Our aim was to find a candidate among 10 crystals of space group P3m1 that contain arsenic with a Debye temperature within 8 K of 294 K. The calculations were done one crystal at a time in VASP with LDA. The known mean atomic mass values of the candidates are these:

```
candidate   mean atomic mass (u)
Al2AsP                      40.0
In2AsP                      83.9
Ga2AsP                      61.3
Ga3As2P                     65.0
Al2BiAs                     84.5
Al3In3As5P                  69.2
Al2GaSbAs2                  65.9
B6Sb5As                     62.4
GaB2SbAs2                   60.5
Ga3SbAs2                    80.1
```

To pick candidates, we used a trend from earlier results for crystals of space group P3m1 that contain arsenic. There, a higher mean atomic mass mostly comes with a lower Debye temperature.

1. We started with GaB2SbAs2, which gives 454 K.
2. The result is too high. Al2BiAs, with a mean atomic mass of 84.5 u, is a candidate with a higher mean atomic mass, and it gives 253 K.
3. Following a straight line through the last two points, the target should be at a mean atomic mass of roughly 79.6 u. Ga3SbAs2 (80.1 u) is the closest remaining candidate, and it gives 299 K.

This crystal fits the target of 294 K, and the search ends after three runs.